I searched 10 crystals that contain aluminium for a Debye temperature of 300.75 K, allowing 20.00 K. The calculations were made with PET-OMat-S+D3(BJ) in UPET, one candidate after another. For each candidate, the volume per atom has been calculated previously and is given in the following table.

| candidate | structure | volume per atom (Å³) |
|---|---|---|
| Al2GaInN4 | P4/mmm | 9.87 |
| InAlSb2 | P-4m2 | 31.92 |
| AlInBi2 | P-4m2 | 35.31 |
| Al2InAs2N | I-4m2 | 19.03 |
| YAlIn2N4 | Ama2 | 14.76 |
| AlGaIn3AsP4 | Cm | 23.73 |
| Al5Ga3Sb2As6 | Cm | 24.26 |
| NaLiAlCoO4 | Cm | 8.73 |
| Al4AsP3 | P-43m | 20.85 |
| AlP | zinc blende | 20.26 |

In earlier results for crystals that contain aluminium, the volumes per atom and Debye temperatures mostly move in opposite directions, a larger volume per atom going with a lower Debye temperature. I used this when choosing among the candidates.

I began with AlP, whose Debye temperature came out as 544.45 K. The result being too high, the next candidate was InAlSb2, which has a larger volume per atom (31.92 Å³). It gave 217.36 K. This value is too low. A smaller volume per atom was called for, so I chose Al5Ga3Sb2As6, at 24.26 Å³, which gave 328.87 K. I regret that the search ended without finding a crystal that meets the requirement. By the rule that guided it and by the results obtained, the volume per atom of the wanted crystal should fall between 24.26 Å³ and 31.92 Å³. No untried candidate lies in that interval. Of all the crystals computed, Al5Ga3Sb2As6 came closest, with 328.87 K.